# Finding the share of P replaced by As that sets the lattice parameter a of Al3InP4 (I-42m)

This search looks for the share of P replaced by As at which Al3InP4 (I-42m) has a lattice parameter a of 5.676 Å, within 0.010 Å. Each run uses PBEsol in the unnamed code. Runs are available only at 0, 25, 50, 75 and 100 %.

The first setting is 0 %. It gives 5.568 Å.

The starting setting was the most extreme one available. Its value fell short of the target. Settings on the far side do not exist, so the search moved the other way. With 25 %, the value is 5.618 Å.

From a straight line through the last two runs, the target lies at about 54 %. At 50 %, the nearest setting, the result is 5.670 Å.

This value lies close enough to the target of 5.676 Å. The search is complete.